How I found the pressure for a chosen mean nearest-neighbour distance in Pd4SiGe3 (Pm)

I searched for the pressure at which the mean nearest-neighbour distance of Pd4SiGe3 (Pm) comes to 2.433 Å, with a tolerance of 0.005 Å, running PBEsol in GPAW 26.7.0. My runs are limited to 0, 5, 10 and 20 GPa, with nothing in between.

My first run was at 0 GPa, which gives 2.473 Å.

The current value is too high. I went to 5 GPa because pressure usually brings the atoms closer together, and that run returned 2.458 Å.

Linearly, the last two runs point to about 13.3 GPa. I used 10 GPa, the nearest available setting, which comes out at 2.445 Å.

The change was in the right direction, just too small, so the next run was at 20 GPa, which gives 2.422 Å.

Neither 10 GPa nor 20 GPa is within the tolerance, although 2.433 Å lies between their results and there is no setting in between. 20 GPa is the closest, giving 2.422 Å. Linear interpolation gives about 15.2 GPa for the target.